The aim of this series is to determine at which shear strain between [110] and [001] the mean nearest-neighbour distance of OsSi (CsCl type) reaches 2.564 Å, within 0.003 Å. Calculations with optB88-vdW in SIESTA are used to answer this. Only the settings 0, +1.5, +3 and +4.5 % are open to calculation in the present work.

The initial run was made at 0 % and produced 2.582 Å. The first run used the setting at one end of the range, and its value came out too high. That leaves only the settings on one side, so +1.5 % is tried next. It gives 2.564 Å. The tolerance is met, and the search is accordingly closed.